Effect of pressure on the density of CrMoO6 (P4/mmm)

This search finds the pressure that brings the density of CrMoO6 (P4/mmm) to 4.095 g/cm³, with a tolerance of 0.007 g/cm³. All runs were done with PBEsol in VASP. Only the settings 0, 2.5, 5 and 7.5 GPa can be used here, so any value in between has to be judged from these runs.

The first run, at 7.5 GPa, gives 4.141 g/cm³. At this point the result is too high. It is known that pressure raises the density. Following that, the next run uses 5 GPa, and the value there is 4.098 g/cm³. This falls inside the tolerance, so no further runs are needed. In total the search took two runs.